Using SIESTA 5.4.2 with PW91, we search for the share of S replaced by Se at which LiSbS2 (P2_1/m) reaches a lattice parameter c of 5.9568 Å, within 0.0100 Å. Calculations are available only at the following settings: 0, 25, 50, 75 and 100 %.

A first run at 0 % yields 5.6654 Å. Since the first run already sat at one end of the range of settings and its value was too low, the remaining candidates all lie on one side of it. Of these, 50 % comes next, and it gives 5.8337 Å. Taking the last two runs and joining them with a straight line, we expect the target at roughly 87 %. The closest available setting, 75 %, gives 5.9151 Å. The change was in the right direction but not large enough. So we move further, to 100 %, which gives 5.9620 Å. With this, the target of 5.9568 Å is met within the tolerance, and the search is complete. For exactly 5.9568 Å, interpolation between the runs gives about 97.2 %.